Calculations with r2SCAN in GPAW are used to search 10 crystals that contain tungsten for one with a minimum direct gap of 2.517 eV, within 0.060 eV. Only one candidate is calculated at a time. The calculations were performed on structures previously relaxed with rev-vdW-DF2. Below, each candidate is listed together with its known mean atomic mass.

| candidate | mean atomic mass (u) |
|---|---|
| WSiSb2O8 (Pm) | 49 |
| CrWSe4 (P-6m2) | 92 |
| WMo3O12 (Pm) | 41 |
| WMoSe4 (P-6m2) | 99 |
| WSiBi2O8 (Pm) | 63 |
| WSe2 (P6_3/mmc) | 114 |
| WMoSe3S (P3m1) | 91 |
| WMoTe4 (C2/m) | 132 |
| WMoTeSe3 (P3m1) | 107 |
| WS2 (P6_3/mmc) | 83 |

Earlier results for crystals that contain tungsten show a tendency for a higher mean atomic mass to go with a smaller minimum direct gap, and this tendency guides the search.

The first candidate chosen is WSiBi2O8. Its minimum direct gap is calculated as 2.141 eV.

A value below the target calls for a crystal with a lower mean atomic mass. The choice falls on WSiSb2O8 (49 u), which yields 2.482 eV.

This crystal is therefore the one sought, and the search is ended.